## Searching crystals that contain indium for a target minimum direct gap

The question is which of 14 crystals that contain indium reaches a minimum direct gap of 1.13 eV, with a tolerance of 0.09 eV. PBEsol calculations in ABINIT 10.8.3 test one candidate at a time. Earlier calculations supply the formation energy for all candidates, which are listed here.

\begin{tabular}{lrr}
\hline
candidate & structure & formation energy (eV/atom) \\
\hline
Al2GaInP4 & Pmm2 & -0.433 \\
AlIn2Sb3 & I-4m2 & -0.085 \\
Al3InSb2As2 & P-4m2 & -0.199 \\
AlInAsN3 & P2\_1 & -0.238 \\
In2Si2O7 & C2/m & -2.313 \\
AlInO3 & R-3c & -2.289 \\
In2CdO4 & spinel & -1.491 \\
InBN2 & P3m1 & 0.038 \\
AlInO3 & R32 & -2.278 \\
InBN2 & R3m & 0.034 \\
Y2InN3 & Immm & -1.199 \\
GaInP2 & R3m & -0.272 \\
InBN2 & Pmn2\_1 & -0.161 \\
Sc2GaInO6 & Cm & -2.632 \\
\hline
\end{tabular}

Earlier results for crystals that contain indium link formation energy and minimum direct gap: where the formation energy is higher, the minimum direct gap is mostly smaller. This rule guides the search.

The search starts with AlInO3 (R-3c), which gives 2.14 eV. That lies above the target. Choosing a higher formation energy leads to Y2InN3, at −1.199 eV/atom, which gives 1.56 eV. A straight line through the last two results puts the target at a formation energy of about −0.391 eV/atom. Of those left, Al2GaInP4 comes nearest (−0.433 eV/atom), and it gives 1.52 eV. Since the value is too high, InBN2 (R3m) follows, with its higher formation energy of 0.034 eV/atom. The result is 0.85 eV. The last two results, joined by a straight line, suggest a formation energy of about −0.161 eV/atom. Among the remaining crystals, InBN2 (Pmn2_1) at −0.161 eV/atom is closest. It gives 1.12 eV. It is therefore the crystal that was sought, and no further candidates need checking.